Searching crystals that contain magnesium for a crystal with a chosen band gap

One of 8 crystals that contain magnesium is wanted with a band gap of 2.161 eV, within 0.100 eV. Candidates are calculated one at a time with r2SCAN, using GPAW. The crystal structures used here had previously been brought to equilibrium with PBEsol. Each candidate comes with a known mean atomic mass, collected in the table below.

| candidate | mean atomic mass (u) |
|---|---|
| RbKMg2F6 (Fm-3m) | 28.72 |
| Mg4HfSiO8 (F-43m) | 30.84 |
| CaMgO2 (R-3m) | 24.10 |
| MgSiAs2 (Pna2_1) | 50.56 |
| Mg2ZnCdTe4 (P-42m) | 92.10 |
| MgSc2In2CdO8 (Pm) | 41.73 |
| NaMgAs (P4/nmm) | 40.74 |
| MgTiBi2S6 (R3) | 68.25 |

Earlier results for crystals that contain magnesium offer a useful guide: among them, a higher mean atomic mass mostly goes with a smaller band gap. That pattern shapes the choice of which candidate to try. First in line is CaMgO2, with a calculated band gap of 5.083 eV. That is too high, so the next candidate should have a higher mean atomic mass: MgSiAs2, with 50.56 u. It gives 1.764 eV. On a linear estimate from the last two results, the target lies at a mean atomic mass near 47.40 u. MgSc2In2CdO8, with 41.73 u, is the closest of the remaining crystals and gives 2.126 eV. With that, the target of 2.161 eV is met within the tolerance, and the search has found its crystal after three runs.